Selecting among films with (100) faces by ionisation energy

The task is to find which of 14 films with (100) faces has an ionisation energy of 8.316 eV, within 0.100 eV. The ionisation energy is computed with PBE0@PBE in GPAW 26.7.0, one candidate at a time. The structures used here were first relaxed with PBEsol. The tabulated values were then calculated on those fixed structures. The band gaps of the candidates, known from earlier calculations, are as follows:

| candidate | crystal structure | film | band gap (eV) |
|---|---|---|---|
| ZrHfO4(100) | Pmmn | 5.4 Å | 5.1 |
| AlInO3(100) | C2/m | 18.9 Å | 4.9 |
| Ga3SbAs2(100) | Imm2 | 8.3 Å | 2.1 |
| BaSeO3(100) | P2_1/m | 8.9 Å | 5.9 |
| Zr3Se2O4(100) | – | 8 Å, Se at the surface | 3.8 |
| Al2InAsP2(100) | Imm2 | 4.0 Å | 3.4 |
| MgGeN2(100) | Pna2_1 | 13.7 Å | 3.4 |
| LaTaSi2O8(100) | I-4m2 | 3.4 Å | 4.5 |
| SiGe(100) | C2/m | 12.8 Å, H-capped | 2.1 |
| RbPC2N2(100) | – | 9 Å, P at the surface | 4.5 |
| GaPO4(100) | I-4 | 9.9 Å | 5.9 |
| GaAlN2(100) | P-4m2 | 7.9 Å | 3.8 |
| ZnCl2(100) | Pna2_1 | 9.6 Å | 5.5 |
| GaInO3(100) | C2/m | 19.1 Å | 4.1 |

For films with (100) faces, previous results indicate that the ionisation energy mostly rises with the band gap: a larger band gap tends to mean a higher ionisation energy. The choice of candidate follows this trend.

1. Run 1: Zr3Se2O4(100), giving 7.314 eV.
2. The result falls short, so we pick LaTaSi2O8(100), with a larger band gap of 4.5 eV. Its result is 8.342 eV.

That meets the requirement, and this crystal is the one the search was after. The search took two runs.